This search runs through 12 crystals that contain strontium one at a time, calculating the Debye temperature with optB88-vdW in SIESTA 5.4.2, until one gives 477.4 K within 10.0 K. Each candidate has a volume per atom from earlier calculations. These are listed below.

| candidate | volume per atom (Å³) |
|---|---|
| K2SrSb2O7 (I4/mmm) | 14.94 |
| SrO (P6_3/mmc) | 20.51 |
| BaSrF4 (R-3m) | 17.87 |
| SrYPb6 (Fm-3m) | 30.82 |
| SrO (rock salt) | 17.34 |
| SrF2 (fluorite) | 16.53 |
| SrCuO2 (P4/mmm) | 13.57 |
| Sr2NF (R-3m) | 18.90 |
| SrPbF4 (R-3m) | 16.76 |
| Sr3SnO (Pm-3m) | 27.22 |
| SrO (zinc blende) | 21.91 |
| SrTaO3 (cubic perovskite) | 13.29 |

The choice of the next candidate follows a trend from earlier results for crystals that contain strontium: where the volume per atom is larger, the Debye temperature is mostly lower.

The search starts with SrO (zinc blende), which gives 210.8 K. The value is too low. The candidate SrTaO3 has a smaller volume per atom, 13.29 Å³, and its result is 472.5 K. This crystal is the one sought, and the search stops after two runs.